This search looks for the pressure that gives TiNi2Sn (Heusler) a volume per atom of 13.169 Å³ ± 0.030 Å³. The runs are made with PBEsol in GPAW. Results can be obtained at 0, 2, 4, 6 and 8 GPa only.

A first calculation at 0 GPa yields 13.744 Å³.

So far the value is too high. It is known that pressure lowers the volume per atom. This points to 2 GPa as the next setting. The result is 13.593 Å³.

By a straight line through the last two results, the target lies at about 7.6 GPa. The nearest setting available is 8 GPa. There the result is 13.188 Å³.

This is within the tolerance of the target. The search ends with three runs in total.